Goal: find the share of Si replaced by Sn at which the density of MgSiN2 (P3m1) reaches 3.9 g/cm³, within 0.1 g/cm³. Calculated with PBE in the unnamed code. We can compute at 0, 25, 50, 75 and 100 % and at no other settings.

Initial setting 50 %. Got 4.1 g/cm³.
Value too high so far. Direction unknown, so tried 75 %. Got 4.6 g/cm³.
Wrong way. Tried the other side, at 25 %: 3.6 g/cm³.
Target 3.9 g/cm³ sits between 25 % and 50 %. No available setting in between. Neither result is within the tolerance. Closest: 50 %, 4.1 g/cm³. Straight-line estimate for the target: about 40 %.